This search asks which of 8 crystals of three elements reaches a formation energy of −0.4087 eV/atom, within 0.0300 eV/atom. We use AM05+SOC in VASP and calculate one candidate at a time. Earlier calculations already give the mean nearest-neighbour distance of each candidate, as listed in the following table.

```
candidate	structure	mean nearest-neighbour distance (Å)
Al2PtW	P4/mmm	2.6567
Al2PtRu	P4/mmm	2.5979
MgAgSn	half-Heusler	2.7917
HfPtSi	half-Heusler	2.6080
MgAuSn	half-Heusler	2.7736
Al2PtMo	P4/mmm	2.6629
MgCuSn	half-Heusler	2.6669
MgZnSn	half-Heusler	2.7560
```

To choose among the candidates, we relied on a trend seen in earlier results for crystals of three elements: a larger mean nearest-neighbour distance mostly goes with a higher formation energy.

The calculation for MgCuSn, the first candidate, gives −0.1673 eV/atom. That lies above the target, so we move to HfPtSi, which has a smaller mean nearest-neighbour distance of 2.6080 Å. The calculation gives −1.0344 eV/atom. A linear estimate from the last two results points to a mean nearest-neighbour distance of roughly 2.6505 Å. Among the crystals not yet calculated, Al2PtW is nearest at 2.6567 Å, and we obtain −0.3946 eV/atom. This crystal fulfils the target of −0.4087 eV/atom. It is the one we were looking for, found after three runs.